The objective was an in-plane stress of 1.82 GPa (tolerance 0.40 GPa) for MgZn5O6 (R3), adjusted through the biaxial strain in the (0001) plane. Runs were done in MACE with MACE-MPA-0. Only the settings -2, -1, +1 and +2 % were available for runs.

The search started at +2 %, which gave 3.83 GPa.

The last result was too high. The next setting, +1 %, was chosen on the side indicated by the fact that more stretching needs more tensile stress. It gave 2.01 GPa. This was within the tolerance, and the search ended after two runs.